At which share of Ta replaced by Nb does the density of TaGaO4 (P2/c) come to 7.06 g/cm³, within 0.10 g/cm³? We determine this with r2SCAN in VASP. Only the settings 0, 25, 50, 75 and 100 % are open to calculation.

The search begins at 25 %, where the result is 7.60 g/cm³.

The value is too high. With only one run we cannot tell the direction, so we try 50 % as well and obtain 7.03 g/cm³.

With this value inside the tolerance, no further run is needed.